### Selection of a crystal from crystals of three elements for a set density

To identify which of 9 crystals of three elements had a density of 5.14 g/cm³ within 0.10 g/cm³, the candidates were calculated individually with PBE+D3(BJ) in the unnamed code.

The mean atomic mass of each candidate was already known and is listed in the following table.

\begin{tabular}{lrr}
\hline
candidate & structure & mean atomic mass (u) \\
\hline
HfHS2 & P-3m1 & 61 \\
GeSb4Te7 & P-3m1 & 121 \\
Ga4Se3S & Pmn2\_1 & 68 \\
HCCl3 & Pnma & 24 \\
P2Se2O & P6/mmm & 47 \\
PCS4 & I4/mmm & 29 \\
Zn3Ge2P6 & R-3m & 48 \\
CaPt4S8 & P3m1 & 83 \\
Ga4SeS3 & Pmn2\_1 & 57 \\
\hline
\end{tabular}

For crystals of three elements, previous results indicated that the mean atomic mass and the density mostly rose together, those with a higher mean atomic mass having a higher density. This informed the selection.

The first candidate was GeSb4Te7, whose density came out as 6.57 g/cm³.

To lower the result, a candidate with a lower mean atomic mass was selected, namely CaPt4S8 (83 u). It gave 6.20 g/cm³.

As the value exceeded the target, the next candidate was Ga4Se3S, whose mean atomic mass was lower at 68 u. The result was 4.77 g/cm³.

The search ended without a match. The results so far, together with the rule that guided the search, placed the mean atomic mass of the wanted crystal between 68 u and 83 u, but none of the untried candidates had a mean atomic mass in that range. The closest result was that of Ga4Se3S, at 4.77 g/cm³.